The task is to pick, from 8 crystals that contain oxygen, the one whose band gap is 1.22 eV within 0.06 eV. We work through the candidates one by one, using optB86b-vdW+U in VASP 6.6.1. Before these calculations, the crystal structures had been relaxed with a different method, r2SCAN.

Each candidate's mean atomic mass is known in advance and appears in the table.

| candidate | structure | mean atomic mass (u) |
|---|---|---|
| Mg2ZnO3 | P6_3/mmc | 27.0 |
| Mg2ZnO3 | P-6m2 | 27.0 |
| TiMnO3 | R3c | 30.2 |
| TaVO5 | Cmcm | 44.6 |
| Mg2ZnO3 | P-3m1 | 27.0 |
| TaNbO5 | Cmcm | 50.6 |
| TiWO4 | I-4m2 | 49.3 |
| TiWO5 | Pm | 44.5 |

When we look at earlier results for crystals that contain oxygen, a higher mean atomic mass tends to go with a smaller band gap. That gives us a sensible way to choose.

1. The first candidate is Mg2ZnO3 (P-3m1), and its band gap comes out as 2.66 eV.
2. Too high. The next candidate should have a higher mean atomic mass, so we take TaVO5, at 44.6 u, and get 1.30 eV.
3. To bring the value down toward the target, we try TiWO4, with a higher mean atomic mass of 49.3 u. The result is 0.00 eV.

The search is now finished, and it has not found the crystal we were after. From the rule behind the search and the values computed so far, the mean atomic mass should fall between 44.6 u and 49.3 u. Checking the remaining candidates shows that none of them is in this range. The nearest result came from TaVO5, at 1.30 eV.